Which biaxial strain in the (0001) plane gives MgZnO2 (R-3m) a minimum direct gap of 2.889 eV, to within 0.007 eV? Runs with PBE in FLEUR settle the question. You can run the calculation only at -2.4, -1.6, -0.8 and 0 %.

The first run, at 0 %, gives 2.746 eV. The first value is too low, and the setting behind it already lies at the edge of the range. The remaining candidates all lie on one side, and −0.8 % comes next. It yields 2.796 eV. The last two runs, joined by a straight line, suggest about −2.29 %. The closest available choice is −2.4 %, and it yields 2.886 eV. This lies within the tolerance, so the search stops.